# Biaxial strain in the (001) plane and the density of MgZn2Te3 (Imm2)

The target was a density of 4.809 g/cm³, within 0.006 g/cm³, for MgZn2Te3 (Imm2), to be reached by choosing the biaxial strain in the (001) plane. The calculations were done with r2SCAN in the unnamed plane-wave code. Runs were possible only at 0, +1, +2 and +3 %.

The first run, at 0 %, gave 4.918 g/cm³.
The last value was too high. The next setting, +1 %, was taken from the side indicated by the fact that stretching a crystal usually lowers its density, and the run gave 4.878 g/cm³.
From the last two runs, a linear estimate placed the target near +2.7 %. The closest setting that could be used was +3 %, where the value was 4.807 g/cm³.
With 4.807 g/cm³ at +3 %, the target was met and the search stopped after three runs.